Among 8 crystals of three elements, one with a minimum direct gap of 3.600 eV, within 0.100 eV, is sought. Calculations use HSE06@PBE in GPAW, one candidate per run. All structures had been relaxed with PBEsol before these calculations.

Candidates and their mean atomic mass, known beforehand:

| candidate | structure | mean atomic mass (u) |
|---|---|---|
| Tl3AsS3 | R3m | 112.03 |
| Cs2TeCl6 | Fm-3m | 67.35 |
| K2AuAs | Cmcm | 87.52 |
| AgNbO3 | R-3 | 49.75 |
| TaAgS3 | R3c | 77.00 |
| Ga5InAs6 | R3 | 76.08 |
| MgZnS2 | P-4m2 | 38.45 |
| LaLuO3 | P-3m1 | 72.38 |

The choice is guided by earlier results for crystals of three elements: where the mean atomic mass is higher, the minimum direct gap is mostly smaller.

The search starts with Ga5InAs6: minimum direct gap is 0.927 eV. The result is below target. Next is MgZnS2, with a lower mean atomic mass of 38.45 u, giving 3.792 eV. From a straight line through the last two points, the target lies at a mean atomic mass of roughly 40.97 u. AgNbO3, with 49.75 u, comes closest and gives 4.164 eV. The rule of thumb fails for AgNbO3: its result is further from the target. Factors besides mean atomic mass play a part. Cs2TeCl6 follows, chosen for its higher mean atomic mass of 67.35 u. Result: 3.637 eV. This is close enough to 3.600 eV. The crystal sought has been found after four runs.